## Adjusting the biaxial strain in the (0001) plane to set the Fermi velocity of CrB2 (P6/mmm)

Using BEEF-vdW in VASP 6.6.1, we look for the biaxial strain in the (0001) plane at which the Fermi velocity of CrB2 (P6/mmm) equals 2.867 ×10⁵ m/s to within 0.020 ×10⁵ m/s. Only the settings -1.5, 0, +1.5 and +3 % can be computed, and the search is restricted to these values.

At 0 %, the first calculation gives 2.995 ×10⁵ m/s.

Since the result is too high and the direction is not yet known, a second run follows at +1.5 %, giving 2.864 ×10⁵ m/s. This meets the target of 2.867 ×10⁵ m/s within the tolerance, so no further runs are needed.